The goal is an elastic constant C12 of 97.0 GPa, within 6.0 GPa, among 13 crystals of space group R3m. The candidates are calculated one by one with SevenNet-0 in SevenNet 0.13.0.

From previous calculations we already know the volume per atom of each candidate. These values are listed here.

```
candidate   volume per atom (Å³)
Co3Ni3Ir                    11.7
ZrHfSn2O6                   15.0
Ti4CrFe2Cu                  13.5
HfVWC2                      12.2
ZnNiTe2                     26.2
AlGaO3                       9.9
YAlO3                       12.1
Hf2Ti2VN5                   10.4
Ga5SbAs4                    24.9
Si3SnC4                     12.6
ZrHfAl4C5                   12.0
Sc4InN5                     14.9
Hf2Ti2MoN5                  10.5
```

The choice is guided by a pattern seen in earlier results for crystals of space group R3m: a larger volume per atom mostly comes with a lower elastic constant C12.

1. For Hf2Ti2MoN5, the first candidate, the calculation yields 172.1 GPa.
2. The target lies below this value. The next crystal should have a larger volume per atom, and ZrHfSn2O6, at 15.0 Å³, is chosen. Its result is 94.1 GPa.

This is the crystal we were looking for, so the search ends here, after two runs.